Finding a wanted estimated Vickers hardness among crystals that contain indium

Among 10 crystals that contain indium, I wanted to find one with an estimated Vickers hardness of 4.0 GPa, allowing 0.2 GPa. Rather than calculating all of them, I computed the estimated Vickers hardness with r2SCAN in the unnamed plane-wave code for one candidate after another.

The following table summarises the volume per atom of each candidate, taken from calculations carried out earlier.

```
candidate             volume per atom (Å³)
GaInP2 (P-4m2)                      22.901
GaIn3N4 (P3m1)                      14.535
AlIn2Sb3 (C222_1)                   33.114
Al2Ga3InN6 (P31m)                   11.627
GaInAsP (I2_12_12_1)                24.101
AlIn2Sb3 (Imm2)                     33.126
AlGaInSb3 (Cm)                      31.028
GaIn3As4 (P-43m)                    26.971
Al3In3Sb2AsP3 (Pmm2)                26.076
Al2GaInSb4 (P-4m2)                  30.653
```

For crystals that contain indium, previous results indicate that the estimated Vickers hardness is mostly lower when the volume per atom is larger. This tells me which candidate to take next.

The first candidate is GaIn3N4, with an estimated Vickers hardness of 9.5 GPa.

Too high. The next choice is therefore Al3In3Sb2AsP3, with a larger volume per atom of 26.076 Å³. Its result is 5.2 GPa.

From the last two results, a linear estimate gives a volume per atom of about 29.297 Å³ for the target. The candidate left with the closest volume per atom is Al2GaInSb4 (30.653 Å³), and it gives 4.5 GPa.

Since the value exceeds the target, the next candidate should have a larger volume per atom. I chose AlGaInSb3 (31.028 Å³) and obtained 4.4 GPa.

As the value is too high, I went on to AlIn2Sb3 (C222_1), whose volume per atom of 33.114 Å³ is larger. The calculation gives 3.9 GPa.

The calculation for AlIn2Sb3 (C222_1) gives 3.9 GPa, which satisfies the target. I needed five runs in all.